Calculations with PBE, performed in VASP 6.6.1, are used to determine the strain along [110] under uniaxial stress at which MgF2 (rutile) attains a volume per atom of 11.35 Å³, to within 0.01 Å³. The set of settings at which calculations were possible is limited to -0.8, 0, +0.8 and +1.6 %.

The search begins at 0 %, where the value obtained is 11.28 Å³.

The search has so far produced a value that is too low. As stretching a crystal usually gives it more volume, the next run is made at +0.8 %, which returns 11.34 Å³. With this result inside the tolerance, the search is complete after two runs.